We determine, with PET-MAD-S 1.6 calculations in UPET, the share of Ga replaced by Al that brings the density of Ga2O3 (R-3c) to 5.36 g/cm³ within 0.10 g/cm³. The available settings are limited to 0, 25, 50, 75 and 100 %.

A first calculation at 75 % gives 4.66 g/cm³.

The value is below the target. Since a single run gives no direction, a second run follows at 50 %, with 5.31 g/cm³. With 5.31 g/cm³ at 50 %, the target of 5.36 g/cm³ is met after two runs.